Among 10 crystals that contain zinc, we look for a volume per atom of 11.548 Å³, within 0.500 Å³. Calculations with MACE-MPA-0 in MACE test the candidates one after another.

Each candidate comes with a known mean atomic mass:

\begin{tabular}{lr}
\hline
candidate & mean atomic mass (u) \\
\hline
Zn6SeS5 (P3m1) & 52.6 \\
MgZn4O5 (Cm) & 36.6 \\
Mg2ZnO3 (P-6m2) & 27.0 \\
ZnCuPb2O4 (P4/mmm) & 75.9 \\
Mg5ZnO6 (Amm2) & 23.6 \\
Zn3CdHg2O6 (Cm) & 67.1 \\
MgZn2Cd2O5 (R3m) & 46.0 \\
ZnCdSe2 (R3m) & 83.9 \\
Zn3BiP (Pmm2) & 87.2 \\
Zn2CdCoO4 (Pm) & 45.8 \\
\hline
\end{tabular}

We can use a trend here. Earlier results for crystals that contain zinc show that the volume per atom is mostly larger where the mean atomic mass is higher. This points to the next candidate.

The first candidate is ZnCdSe2. Its volume per atom comes out at 26.848 Å³. That is too high. So a crystal with a lower mean atomic mass comes next: Mg5ZnO6, whose mean atomic mass is 23.6 u. It gives 11.337 Å³. The result matches 11.548 Å³ within the tolerance. The search among the crystals stops here.